### WSeS (Cm): adjusting strain along [010] under uniaxial stress to reach a set effective hole mass

The question was at which strain along [010] under uniaxial stress the effective hole mass of WSeS (Cm) reaches 0.798 mₑ, within 0.005 mₑ. We answered it with GLLB-SC calculations in GPAW. Structure relaxation had been done in advance, with PBE+D3(BJ). Calculations could be set up at -1.5, 0, +1.5 and +3 % and at no other settings.

At 0 %, the first calculation gave 0.766 mₑ.

The value was below the target. Since the direction was not yet known, we tried +1.5 % next and got 0.735 mₑ.

From a linear estimate through the last two runs, the target lay at about -1.5 %. We ran the nearest available setting, -1.5 %, and got 0.800 mₑ.

The value was within the tolerance, so we stopped after three runs.